**Finding the pressure that gives Al6AsP5 (P-4m2) the wanted lattice parameter a**

We need the pressure that brings the lattice parameter a of Al6AsP5 (P-4m2) to 3.9124 Å, within 0.0030 Å. Runs are made with GFN1-xTB in tblite. The run grid is fixed at 0, 1, 2, 3 and 4 GPa. Points between these settings cannot be run.

We begin at 3 GPa and get 3.8816 Å. It is known that pressure usually shortens the lattice parameters. The value is too low, so 2 GPa is the next setting. It gives 3.8976 Å. A linear estimate puts the target near 1.1 GPa. The run at 1 GPa, the nearest available, gives 3.9144 Å. This is within the tolerance. The search ends after three runs.